The strain along [001] under uniaxial stress at which the uniaxial stress of TiSiO4 (P2) reaches -1.0 GPa, within 0.2 GPa, is determined from calculations with rigid-ion Morse in LAMMPS. The set of settings for which runs are possible is limited to -3, -1.5, +1.5 and +3 %.

At +3 %, a value of 2.0 GPa is obtained. It is known that more stretching needs more tensile stress. With the value so far too high, -1.5 % was therefore calculated next, giving -0.9 GPa. This is within the tolerance of the target, -1.0 GPa, and the search was ended after two runs.